We sought the pressure at which Mo2S3O3 (C2/m) had a lattice parameter c of 3.7187 Å, within 0.0030 Å, and answered the question with PBEsol in VASP 6.6.1. No settings other than 0, 2.5, 5 and 7.5 GPa could be used for the runs.

Starting at 0 GPa, the calculation gave 3.7610 Å. The current result was too high. As pressure usually shortens the lattice parameters, the setting was moved to 2.5 GPa, where the value came out at 3.7427 Å.

By a linear estimate through the last two points, the target lay at about 5.8 GPa. At 5 GPa, the nearest setting that could be used, the result was 3.7272 Å. A straight line through the last two runs reached the target at about 6.4 GPa. The nearest available setting was 7.5 GPa, which gave 3.7122 Å. The results for 5 GPa and 7.5 GPa, two neighbouring settings, bracketed the target of 3.7187 Å without either lying within the tolerance, so no setting was found. The closest result, 3.7122 Å, came from 7.5 GPa. A linear estimate put the crossing at about 6.4 GPa.